### Search among single layers for a given ionisation energy

I searched 11 single layers for an ionisation energy of 6.957 eV within 0.060 eV. The ionisation energy of each candidate was computed individually with HSEsol in VASP. The geometry of each crystal comes from a prior relaxation with PBEsol. Earlier calculations give the band gap for every candidate, as shown below.

```
candidate	band gap (eV)
PtTe2	1.1
Mo3Te2Se4	1.9
MnBi2S4	1.7
ZrTiSeS2O3	1.4
GeS2	2.6
Hf2Se3S	1.2
Bi2TeSe2	1.6
HfS2	1.9
InS	2.9
InTe	2.4
InSe	2.5
```

In earlier results for single layers, those with a larger band gap mostly had a higher ionisation energy. I relied on this when choosing the next candidate. A first calculation for InSe gave 6.579 eV. To bring the value up, I chose InS, whose band gap is larger at 2.9 eV. Its result was 7.010 eV. This crystal is the one that was sought, and the search ended after two runs.